## Selecting a crystal from crystals of space group I4/m that contain oxygen by its elastic constant C13

Here 8 crystals of space group I4/m that contain oxygen are screened for an elastic constant C13 of 84 GPa, within 3 GPa. The elastic constant C13 of each candidate is computed separately with PET-OMat-S in UPET.

The table below lists the mean nearest-neighbour distance for each candidate. The values come from earlier calculations.

```
candidate  mean nearest-neighbour distance (Å)
Ba2VBiO6                                 2.149
Ba2LaVO6                                 2.155
ZrO2                                     2.002
Sr2VIrO6                                 2.068
Li4WO4                                   1.927
Li4MoO4                                  1.931
Sr2CoIrO6                                2.092
HfO2                                     1.987
```

For crystals of space group I4/m that contain oxygen, earlier results link mean nearest-neighbour distance and elastic constant C13. Those with a larger mean nearest-neighbour distance mostly have a higher elastic constant C13. This relation guides the choice.

The search starts with Li4WO4, which gives 59 GPa. A result that is too low calls for a larger mean nearest-neighbour distance. The candidate HfO2 has 1.987 Å. It yields -66 GPa. The result for HfO2 moved away from the target, against the rule of thumb. The mean nearest-neighbour distance is therefore not all that counts. Since the result is too low, Ba2LaVO6 is chosen next for its larger mean nearest-neighbour distance of 2.155 Å. It yields 82 GPa. This crystal is therefore the one that was sought.